Calculations with HSE03 in VASP were used to locate the strain along [100] under uniaxial stress at which the band gap of HfCrAgS4 (P2/m) came to 1.041 eV, within 0.006 eV. All calculations used structures previously relaxed with PBEsol. Only the settings -0.8, 0, +0.8 and +1.6 % were available for the calculations.

The search began at 0 %, which gave 0.964 eV. With the value below the target and only one run available, the direction was unknown. A second run at −0.8 % gave 0.926 eV. Drawing a straight line through the last two points gave an estimate of about +1.62 %. The nearest available setting was +1.6 %, which gave 1.039 eV. This met the target of 1.041 eV within the tolerance, completing the search after three runs.